**Screening indium-doped crystals for a target substitution energy**

Runs with PBE+D3(BJ) in VASP 6.6.1 are made on 12 indium-doped crystals, one candidate at a time, to find one with a substitution energy of 3.13 eV to within 0.10 eV.

Earlier calculations give the following values of distance to the site's neighbours for the candidates.

| candidate | crystal structure | defect | mean distance to neighbours (Å) |
|---|---|---|---|
| TaSe2 | CdI2 type | In-doped, −3% biaxial strain in the (0001) plane, cell of 27 atoms | 2.65 |
| TiNbSn2S8 | P3m1 | In-doped, cell of 36 atoms | 2.58 |
| CdPbTe2 | R3m | In-doped, cell of 28 atoms | 2.90 |
| TaWSe4 | P-6m2 | In-doped, cell of 24 atoms | 2.70 |
| ZnSnTe2 | R3m | In-doped, cell of 28 atoms | 2.81 |
| TaWSe2S2 | P-6m2 | In-doped, cell of 24 atoms | 2.59 |
| TiSn3Se8 | P-3m1 | In-doped, cell of 36 atoms | 2.74 |
| TaW3Se4S4 | P3m1 | In-doped, cell of 36 atoms | 2.68 |
| TiMoSe2S2 | P-6m2 | In-doped, cell of 24 atoms | 2.59 |
| HfSe2 | CdI2 type | In-doped, −1.5% biaxial strain in the (0001) plane, cell of 27 atoms | 2.75 |
| W2Mo2Se5S3 | P3m1 | In-doped, cell of 36 atoms | 2.72 |
| SnSe2 | CdI2 type | In-doped, cell of 27 atoms | 2.77 |

Earlier results for indium-doped crystals show that those with a larger distance to the site's neighbours mostly have a lower substitution energy, which guides the choice here.

The calculation for In-doped SnSe2, the first candidate, gives 0.40 eV. As the result is below the target, the next candidate should have a smaller distance to the site's neighbours. In-doped TaWSe2S2, at 2.59 Å, comes out at 3.96 eV. A straight line through the last two results puts the target at a distance to the site's neighbours of about 2.63 Å. Of those left, In-doped TaSe2 (2.65 Å) is nearest, and it gives 3.12 eV. That matches the target of 3.13 eV. Search closed after three runs.